This search asks at which biaxial strain in the (11-20) plane Hf2S (P6_3/mmc) reaches a volume per atom of 19.59 Å³, within 0.02 Å³. UPET with PET-OMat-S supplies the values. Only the settings -0.5, 0, +0.5 and +1 % are available for a run, and the search stays within them.

At +1 %, the first calculation yields 19.71 Å³.

At this point the value is too high. The next run uses 0 %, because stretching a crystal usually gives it more volume, and it gives 19.48 Å³.

A linear estimate gives about +0.48 %. Since +0.5 % is the nearest available setting, we run it and get 19.59 Å³.

The search ends here, since the result matches 19.59 Å³ within the tolerance.